To find the pressure that gives B6AsN5 (Cm) a band gap of 0.77 eV (within 0.01 eV), I ran a series of r2SCAN calculations in the unnamed plane-wave code. Only the following settings can be run: 0, 4, 8 and 12 GPa.

At 12 GPa the result is 0.68 eV. The first run used a setting at one end of the range, and its value came out too low. That leaves only the settings on one side, so the next run uses 4 GPa. It gives 0.79 eV. The results at 4 GPa and 12 GPa bracket the target. A run at 8 GPa, in between, gives 0.74 eV. The search ends without a match. Settings 4 GPa and 8 GPa are neighbours, and their results bracket 0.77 eV, yet both fall outside the tolerance. Of the two, 4 GPa comes closest at 0.79 eV. Interpolating linearly between them puts the target at roughly 5.6 GPa.